The task is to determine the pressure that brings the density of Re (hcp) to 21.811 g/cm³ ± 0.040 g/cm³, by calculations with EAM in LAMMPS 22 Jul 2025. Only the settings 0, 5, 10 and 15 GPa can be computed.

At 0 GPa, the starting point, the result is 21.021 g/cm³. So far the result is too low. It is known that pressure raises the density. The search therefore moves to 10 GPa, which gives 21.558 g/cm³.

A linear estimate from the last two results puts the target near 14.7 GPa. The closest setting available, 15 GPa, gives 21.817 g/cm³. At 15 GPa, with 21.817 g/cm³, the target of 21.811 g/cm³ is met after three runs.